Search among 14 crystals that contain yttrium for a formation energy of -0.48 eV/atom within 0.10 eV/atom, calculating one candidate at a time with SevenNet-l3i5 in SevenNet 0.13.0.

From earlier calculations, the candidates have the following mean nearest-neighbour distances.

<table>
<tr><th>candidate</th><th>structure</th><th>mean nearest-neighbour distance (Å)</th></tr>
<tr><td>YAg2P2</td><td>I4/mmm</td><td>2.56</td></tr>
<tr><td>Li2Y</td><td>cubic Laves</td><td>3.07</td></tr>
<tr><td>Y6ZnAg</td><td>P-6m2</td><td>3.26</td></tr>
<tr><td>YF3</td><td>Fm-3m</td><td>2.42</td></tr>
<tr><td>Lu2YAlN4</td><td>R3m</td><td>2.30</td></tr>
<tr><td>Y2AlGaO6</td><td>P-6m2</td><td>1.98</td></tr>
<tr><td>YNi2</td><td>cubic Laves</td><td>2.69</td></tr>
<tr><td>YNi2P2</td><td>I4/mmm</td><td>2.41</td></tr>
<tr><td>La2YAlO6</td><td>P3m1</td><td>2.23</td></tr>
<tr><td>YAlIn2O6</td><td>R3</td><td>2.03</td></tr>
<tr><td>YSc6InN8</td><td>Pm</td><td>2.24</td></tr>
<tr><td>La4Y2O9</td><td>C2/m</td><td>2.34</td></tr>
<tr><td>YMnSi</td><td>P4/nmm</td><td>2.60</td></tr>
<tr><td>YCr2B6</td><td>Immm</td><td>1.93</td></tr>
</table>

The choice is guided by earlier results for crystals that contain yttrium: where the mean nearest-neighbour distance is larger, the formation energy is mostly higher.

La4Y2O9 first: -3.44 eV/atom. The value lies below the target, and a candidate with a larger mean nearest-neighbour distance is taken: Y6ZnAg (3.26 Å), which gives -0.05 eV/atom. The last two results, joined by a straight line, reach the target at a mean nearest-neighbour distance of approximately 3.14 Å. The next candidate is therefore Li2Y (3.07 Å), giving 0.09 eV/atom. Against the rule of thumb, Li2Y lies further from the target. Mean nearest-neighbour distance is not the whole story. Continuing. To bring the result down, YNi2 was tried, having a smaller mean nearest-neighbour distance of 2.69 Å. It gives -0.44 eV/atom. It is within tolerance, so this is the crystal sought.